For Mg2CdO3 (Immm), the biaxial strain in the (001) plane giving a strain normal to the plane of 0.96 % (within 0.20 %) is determined by optB88-vdW calculations in SIESTA. Calculations are available only at -3, -1.5, +1.5 and +3 %.

A first run at +1.5 % gives -0.82 %. Because a crystal that is stretched in a plane usually gets thinner across it, a value that is too low points to the next setting, -3 %. It gives 1.90 %. A linear estimate from the last two runs gives about -1.4 %. The closest setting available is -1.5 %, which yields 0.92 %. The result meets the target of 0.96 % within tolerance, so the search stops here, after three runs.